Which pressure brings the Fermi velocity of NbC (rock salt) to 8.30 ×10⁵ m/s, give or take 0.01 ×10⁵ m/s? The calculations below, done with PBEsol in GPAW, settle it. Runs were only possible at 0, 1.5, 3 and 4.5 GPa, so the answer is limited to those points.

A first run at 0 GPa yields 8.21 ×10⁵ m/s. With the first run at the end of the range already too low, the search could only move one way. Running 3 GPa gave 8.27 ×10⁵ m/s.

The last two results, joined by a straight line, hit the target at roughly 4.5 GPa. So next is 4.5 GPa, giving 8.30 ×10⁵ m/s. That matches 8.30 ×10⁵ m/s within tolerance, so the search is done.